Cs2Pt3S4 (Fmmm): which share of Pt replaced by Pd gives a Debye temperature of 156.84 K, to within 1.00 K? Calculations with PBEsol in VASP should answer this. We are restricted to 0, 33.3, 66.7 and 100 %. Any other setting cannot be run.

Began at 33.3 % and got 141.35 K.

The value is too low, but a single run gives no direction. Tried 66.7 % next and got 147.86 K.

Moving on in the same direction to 100 %, since the last step fell short, gives 156.32 K.

This is close enough to 156.84 K, so the search ends here, after three runs.